### A search over crystals that contain aluminium for a chosen value of minimum direct gap

Among 12 crystals that contain aluminium, we look for one with a minimum direct gap of 2.751 eV, within 0.300 eV. The minimum direct gap is calculated with GLLB-SC in GPAW for one candidate after another. The atomic positions and cell shapes come from an earlier relaxation with PBE+D3(BJ).

For every candidate the mean atomic mass is known beforehand, and we list it below.

| candidate | mean atomic mass (u) |
|---|---|
| AlCuI3Br (Cm) | 91.9 |
| AlAuCl4 (C2/m) | 61.0 |
| AlH3O3 (P2_1/c) | 11.1 |
| Al2SeS (P3m1) | 41.2 |
| AlCuF4 (Cmmm) | 27.8 |
| NbAlBr2N2 (Pm) | 51.3 |
| AlBN2 (P-6m2) | 16.5 |
| AlClO (Pmmn) | 26.1 |
| Al8Se5S3 (Pm) | 44.2 |
| AlInSe2 (Cm) | 74.9 |
| AlIO (Pmmn) | 56.6 |
| AlOF (Pmmn) | 20.7 |

To choose the next candidate, we use a trend seen in earlier results for crystals that contain aluminium: where the mean atomic mass is higher, the minimum direct gap is mostly smaller. We begin with AlCuF4, for which the calculation gives 3.623 eV. This is too high, so we turn to a crystal with a higher mean atomic mass: Al8Se5S3, whose mean atomic mass is 44.2 u. It gives 2.231 eV. Joining the last two results by a straight line, we expect the target at a mean atomic mass near 38.1 u. The closest remaining candidate is Al2SeS (41.2 u), which gives 3.493 eV. After three runs, the search ends without a match. Taken together, the results so far and the rule that guided the search place the wanted crystal at a mean atomic mass between 41.2 u and 44.2 u, yet none of the untried candidates falls in that range. The closest result was that of Al8Se5S3, at 2.231 eV.